The lattice parameter b of Si3Ge3N8 (Pm) as a function of share of Si replaced by Sn

I sought the share of Si replaced by Sn at which the lattice parameter b of Si3Ge3N8 (Pm) comes to 3.174 Å with a tolerance of 0.010 Å, running PET-OMat-S calculations in UPET at several settings. The available data are limited to the settings 0, 33.3, 66.7 and 100 %.

I started the search at 33.3 %, where the value comes out as 3.097 Å. As the value is too low and its dependence on the setting is not yet known, I made a second run at 66.7 %. It gives 3.181 Å.

With this result inside the tolerance, no further runs are needed. The search took two runs. Interpolation between the calculated points places exactly 3.174 Å at approximately 63.9 %.